## Adjusting biaxial strain in the (0001) plane to obtain a given mean nearest-neighbour distance for Si5Sn (P3m1)

Using the unnamed code with PBE, I determine at which biaxial strain in the (0001) plane the mean nearest-neighbour distance of Si5Sn (P3m1) is 2.4070 Å, to within 0.0006 Å. The set of settings I can compute is fixed to -1, -0.5, 0, +0.5 and +1 %, and no other setting can be checked.

My first calculation is at -1 %, with a result of 2.3953 Å. The last run left the value too low. Given that stretching a crystal usually moves its atoms apart, the next setting should be 0 %. With it I get 2.4012 Å. I estimate the target at about +0.98 % with a straight line through the previous two runs. Running at +1 %, the nearest setting, I obtain 2.4071 Å. That meets the target of 2.4070 Å within the tolerance, and the search ends after three runs.